At which biaxial strain in the (001) plane does the strain normal to the plane of Zn2Si (antifluorite) come to −0.8 %, within 0.2 %? Calculations with HSE12s, run in the unnamed plane-wave code, are used to settle this. The available settings are -2, -1, +1 and +2 %, and runs at any other setting are not possible.

At −2 %, the starting point, the result is 1.8 %. The latest result is too high. The next setting is taken from the side indicated by the fact that a crystal that is stretched in a plane usually gets thinner across it, so the search proceeds to +1 %, where the value is −0.9 %. The result is within the tolerance, so the workflow accepts it and stops the search. Interpolation between the runs gives about +0.89 % as the setting for exactly −0.8 %.